Tuning the Debye temperature of ZnS (wurtzite) by pressure

For ZnS (wurtzite), the pressure is sought at which the Debye temperature comes to 349.61 K, with a tolerance of 0.60 K. Each run uses PBEsol as implemented in VASP 6.6.1. The available runs are restricted to the settings 0, 2.5, 5 and 7.5 GPa.

The initial run is made at 0 GPa and gives 352.35 K. Because the initial run was made at the extreme setting and its value was too high, the search could continue in one direction only. At 5 GPa the value is 344.88 K. A straight line through the last two runs reaches the target at about 1.8 GPa. The nearest available setting is 2.5 GPa, which gives 349.47 K. The value is within the tolerance of the target, so the search stops here, after three runs in total.